**Finding a crystal with a given elastic constant C11 among crystals that contain molybdenum**

Question: which of 11 crystals that contain molybdenum has an elastic constant C11 of 714 GPa, within 10 GPa? The elastic constant C11 is calculated for one candidate at a time with MACE-MPA-0 in MACE 0.3.16.

Earlier calculations give the following volume per atom for the candidates.

| candidate | structure | volume per atom (Å³) |
|---|---|---|
| WMoN2 | R3 | 9.9 |
| HfMoCN | P-6 | 11.9 |
| TiIr3Ru3Mo | P4mm | 14.6 |
| NbMo4 | I4/mmm | 16.5 |
| TaMoN2 | P4/mmm | 10.7 |
| TaNiWMo | F-43m | 15.2 |
| TaWMo2C4 | P3m1 | 10.6 |
| ZrTiMo4N6 | P3m1 | 10.4 |
| HfNbMo2N4 | P4/mmm | 11.1 |
| Ti3CoRuMo | P4mm | 14.5 |
| Ni4WMo3 | P-6m2 | 13.3 |

For crystals that contain molybdenum, volume per atom and elastic constant C11 have mostly moved in opposite directions in earlier results: a larger volume per atom, a lower elastic constant C11. Candidates are picked accordingly.

For HfNbMo2N4, calculated first, the result is 430 GPa.

Being below the target, this result points to a crystal with a smaller volume per atom. WMoN2, whose volume per atom is 9.9 Å³, gives 713 GPa.

This crystal meets the target within tolerance, found after two runs. End of search.